Band gap of AlGaSbAs (P3m1) as a function of biaxial strain in the (0001) plane

The task for AlGaSbAs (P3m1) is to find the biaxial strain in the (0001) plane that brings its band gap to 0.24 eV, within 0.01 eV, using PBE+D3(BJ) calculations in VASP. Runs can be done at -2, -1, 0 and +1 % only.

A first run is made at −1 % and gives 0.34 eV. Above target so far. To find out which way to go, the next run is at 0 % and gives 0.28 eV. The target should fall at about +0.7 %, going by a straight line through the last two runs. +1 % is the nearest available choice and gives 0.21 eV. Between the neighbouring settings 0 % and +1 % the result passes 0.24 eV, but neither run lands within tolerance. Best available is +1 % (0.21 eV). Interpolating linearly gives about +0.6 %.